Search over biaxial strain in the (010) plane for a target density of Ti3Cr2N5 (C2/m)

For Ti3Cr2N5 (C2/m), the biaxial strain in the (010) plane is sought at which the density equals 5.92 g/cm³ to within 0.01 g/cm³. The runs were made in MACE with MACE-MPA-0. The runs are limited to -0.8, 0, +0.8 and +1.6 %, and no other settings can be calculated.

A first run was made at 0 %, giving 5.85 g/cm³.

Because stretching a crystal usually lowers its density, a value that is too low indicates on which side the next setting should lie. The run is therefore made with -0.8 %. It gives 5.92 g/cm³.

This agrees with the target of 5.92 g/cm³ within the tolerance. The search is therefore completed, after two runs.